This section records a search for the share of Te replaced by Se at which the density of GeTe (R3m) equals 6.378 g/cm³ to within 0.020 g/cm³. All runs used LDA in CP2K. My runs can be set up at 0, 25, 50, 75 and 100 % and nowhere else.

A first calculation at 50 % gives 6.090 g/cm³.

This is below the target. To learn which way to go, I made a second run at 0 % and obtained 6.382 g/cm³. This is within the tolerance, so I ended the search here.